This section looks for an ionisation energy of 5.56 eV, to within 0.03 eV, among 9 films that contain nitrogen. The ionisation energy of each candidate is computed separately with PBE+D3 in CP2K 2026.2. The structures used here had been relaxed with PBEsol in a previous step.

For each candidate, the band gap from earlier calculations is given in the table.

| candidate | crystal structure | film | band gap (eV) |
|---|---|---|---|
| AlGaAsN(11-20) | R3m | 3.6 Å | 2.225 |
| AlN(10-10) | wurtzite | 8.1 Å | 2.561 |
| Cd2Ge2As3N(110) | – | 8 Å, N at the surface | 0.564 |
| AlB2PN2(100) | Imm2 | 5.1 Å | 0.631 |
| Si2N2O(010) | – | 8 Å, N at the surface | 3.034 |
| Al2GaN3(11-20) | P3m1 | 9.4 Å | 2.276 |
| InAlN2(010) | Pna2_1 | 13.3 Å | 1.387 |
| Ge2SiN4(010) | P2_1/m | 7.6 Å | 1.027 |
| Mg2SiSnN4(100) | I-4 | 11.8 Å | 0.215 |

Earlier results for films that contain nitrogen show that those with a larger band gap mostly have a higher ionisation energy. This trend guides the choice of candidates. Starting with Mg2SiSnN4(100), the result is 5.33 eV. The value is too low, so we turn to AlB2PN2(100), whose band gap is larger at 0.631 eV. Its result is 5.17 eV. Contrary to the rule of thumb, AlB2PN2(100) lies further from the target. The band gap alone does not decide the result, and the search goes on. Being below the target, this calls for a larger band gap. InAlN2(010), at 1.387 eV, gives 5.58 eV. With a result inside the tolerance, this is the crystal sought, found after three runs.